### Finding the pressure at which TiAl (P4/mmm) has a given lattice parameter a

We want the lattice parameter a of TiAl (P4/mmm) to be 2.794 Å, within 0.003 Å. The question is which pressure gives this. Calculations with PBEsol in VASP 6.6.1 answer it. The runs can be done at 0, 2, 4, 6 and 8 GPa. No other settings are possible.

We start at 2 GPa. The result is 2.780 Å. The value so far is too low. We know that pressure usually shortens the lattice parameters. So the next setting is 0 GPa, on the side this points to. It gives 2.795 Å. That is within the tolerance, and no further run is needed.